Using PBEsol+D3(BJ) in GPAW, we calculate the band gap of 13 crystals of space group R-3m one at a time until one reaches 3.95 eV, within 0.10 eV. All structures here are relaxed beforehand with r2SCAN.

We already know the mean atomic mass of every candidate, as the table shows.

| candidate | mean atomic mass (u) |
|---|---|
| AlAgS2 | 50 |
| CuAgSn | 97 |
| Cs4Au7Sn2 | 165 |
| AgSn | 113 |
| NaN3 | 16 |
| AlAgSe2 | 73 |
| AlAgO2 | 42 |
| Rb2LiInCl6 | 51 |
| Li3In2 | 50 |
| Cs2LiInCl6 | 60 |
| InAg | 111 |
| GaP | 50 |
| Cs2O | 94 |

Among crystals of space group R-3m, a higher mean atomic mass mostly goes with a smaller band gap, according to earlier results. This guides our next pick.

Our first choice, AgSn, yields 0.00 eV. Since the value lies below the target, we move to a lower mean atomic mass and take AlAgO2, at 42 u. It yields 1.44 eV. We need a higher value, so we choose NaN3, with a lower mean atomic mass of 16 u. Its result is 3.98 eV. This is the crystal we are looking for, so the search stops here.